Search over 8 films that contain lithium for an electron affinity of 1.824 eV, within 0.040 eV. One PBE+D3(BJ) calculation per candidate, run in VASP. All geometries come from a prior relaxation with PBEsol.

The table lists the band gap of each candidate, taken from earlier calculations.

| candidate | crystal structure | film | band gap (eV) |
|---|---|---|---|
| NaLiAl2Se4(110) | C222_1 | 13.2 Å | 2.45 |
| Li2AlGaO4(010) | C2/m | 7.1 Å | 2.69 |
| LiCuS2(100) | Pnnm | 11.7 Å | 0.65 |
| Li3SbO4(100) | I4/mmm | 10.4 Å | 1.78 |
| Li2SnN2(11-20) | P-3m1 | 8.1 Å | 0.67 |
| LiC(010) | Immm | 7.2 Å | 2.60 |
| Na3LiS4(11-20) | P-6m2 | 10.8 Å | 1.17 |
| KNaLi2Te2(110) | Pmma | 4.6 Å | 2.09 |

For films that contain lithium, earlier results link band gap and electron affinity: where the band gap is larger, the electron affinity is mostly smaller. This sets the order of the search. Starting with Na3LiS4(11-20): 3.026 eV. Above target. Next is KNaLi2Te2(110), with a larger band gap of 2.09 eV: 1.842 eV. That is within the tolerance around the target of 1.824 eV, so this crystal is the answer. The search took two runs.